Finding a crystal with a wanted elastic constant C12 among crystals of two elements

Among 12 crystals of two elements, we want one with an elastic constant C12 of 120.28 GPa, accepting a deviation of up to 6.00 GPa. The candidates are run one by one with LDA in Quantum ESPRESSO. The table below lists the volume per atom of each candidate, taken from earlier calculations.

\begin{tabular}{lrr}
\hline
candidate & structure & volume per atom (Å³) \\
\hline
MgH2 & rutile & 9.7 \\
Cd3Pd2 & P-3m1 & 18.3 \\
Cs2Te & antifluorite & 53.2 \\
BP & zinc blende & 11.3 \\
TiFe & CsCl type & 12.0 \\
SnC & zinc blende & 15.6 \\
ZnO & rock salt & 9.4 \\
NbC & rock salt & 10.8 \\
CdTe & rock salt & 25.9 \\
GaN & zinc blende & 11.1 \\
AlN & wurtzite & 10.3 \\
KCl & CsCl type & 23.8 \\
\hline
\end{tabular}

A useful guide comes from earlier results for crystals of two elements: where the volume per atom is larger, the elastic constant C12 is mostly lower.

The search begins with ZnO, with an elastic constant C12 of 169.55 GPa. Since the value is too high, we picked Cd3Pd2, which has a larger volume per atom of 18.3 Å³. The result is 111.75 GPa. From a linear estimate through the last two points, the target corresponds to a volume per atom near 17.0 Å³. The closest candidate left is SnC, at 15.6 Å³, which yields 103.89 GPa. For SnC the value went the wrong way, which shows that the volume per atom alone does not decide the outcome. Since the value is too low, we picked TiFe, which has a smaller volume per atom of 12.0 Å³. The result is 120.48 GPa. The result lies close enough to 120.28 GPa, which makes this crystal the one we wanted. The search ended after four runs.